# Search among crystals that contain oxygen for a target band gap

Runs with PBE+D3(BJ) in VASP 6.6.1 are used to find a crystal with a band gap of 1.575 eV, within 0.100 eV. There are 14 crystals that contain oxygen to choose from, and they are calculated one at a time. Earlier calculations give the mean nearest-neighbour distance for every candidate. They are listed below.

\begin{tabular}{lrr}
\hline
candidate & structure & mean nearest-neighbour distance (Å) \\
\hline
ZnSn2O3 & P4/nmm & 2.1743 \\
VOF3 & Pnc2 & 1.7772 \\
VOF3 & P2\_1/c & 1.7135 \\
GeCN2O & Cc & 1.5140 \\
NaNbSe2O7 & Cmcm & 1.8307 \\
AgSbO2 & P4mm & 2.1737 \\
WMoO4 & P-6m2 & 2.0435 \\
Hf3SnO8 & P-3m1 & 2.1032 \\
TiWO4 & P-6m2 & 2.0253 \\
TiSb2H2O6 & P-3m1 & 1.8227 \\
ZnCdO2 & P4/mmm & 2.1217 \\
MgCuO2 & P4mm & 1.9955 \\
SiCO4 & Cmmm & 1.6254 \\
ZnSnO3 & C2/m & 1.9784 \\
\hline
\end{tabular}

Within crystals that contain oxygen, the band gap is mostly smaller where the mean nearest-neighbour distance is larger. This rule from earlier results directs the search.

The search starts with NaNbSe2O7. The result is 2.550 eV.

The value is above the target. The next candidate should have a larger mean nearest-neighbour distance. ZnSnO3 has 1.9784 Å, and it gives 1.530 eV.

The result matches the target of 1.575 eV within the tolerance. The search ends with this crystal.